Tuning the volume per atom of HoN (rock salt) by share of Ho replaced by Y

Objective: find the share of Ho replaced by Y at which the volume per atom of HoN (rock salt) reaches 14.740 Å³ within 0.010 Å³. Each run is a PET-OMat-S calculation in UPET. Runs are available only at the following settings: 0, 25, 50, 75 and 100 %.

Starting at 50 %, the result is 14.614 Å³.
This is below the target. One run does not show in which direction to move, so a second run is made at 25 %. It gives 14.550 Å³.
Assuming a linear dependence between the last two runs gives 99 %. The closest setting available, 100 %, yields 14.742 Å³.
The result agrees with the target of 14.740 Å³ within the tolerance. The search is complete after three runs.